Calculations with PBEsol, carried out in GPAW 26.7.0, are used to find the biaxial strain in its plane at which Hf4Te4SeS3 (single layer) has a mean nearest-neighbour distance of 2.642 Å, to within 0.001 Å. At settings other than -2, -1, 0, +1 and +2 %, no runs could be done.

The calculation at +1 % serves as a starting point and gives 2.656 Å. It is known that stretching a crystal usually moves its atoms apart. With the current value too high, the search therefore moves to −1 %, where the result is 2.642 Å. This result is close enough to the target of 2.642 Å, so the search stops here, after two runs in total.